Controlling the band gap of WMoSeS3 (P3m1) by biaxial strain in the (0001) plane

Calculations with PBE+D3(BJ) in the unnamed plane-wave code serve to find the biaxial strain in the (0001) plane that brings the band gap of WMoSeS3 (P3m1) to 0.76 eV, to within 0.01 eV. Calculations are available only at -4.5, -3, -1.5 and 0 %, so the answer must be chosen from these settings.

Starting at 0 % gives 0.71 eV. The opening run, at the outermost setting, returned a value that is too low. The remaining candidates all lie on one side of it, so -3 % follows, with a result of 0.81 eV. A straight line through the last two runs reaches the target near -1.5 %. The nearest available setting, -1.5 %, gives 0.76 eV. This meets the target of 0.76 eV within the tolerance, and no further runs are needed.